# Finding the biaxial strain in the (100) plane that gives ScAlN2 (P4/mmm) a target in-plane stress

Here I determine, with SevenNet-l3i5 calculations in SevenNet 0.13.0, the biaxial strain in the (100) plane at which ScAlN2 (P4/mmm) has an in-plane stress of 10.05 GPa within 1.00 GPa. Only the settings -2.4, -1.2, +1.2 and +2.4 % can be calculated here.

At +1.2 %, the first result is 5.44 GPa.

Because more stretching needs more tensile stress and the current value is too low, the next setting to try is +2.4 %. It gives 10.48 GPa. This is within the tolerance, so I stopped after two runs.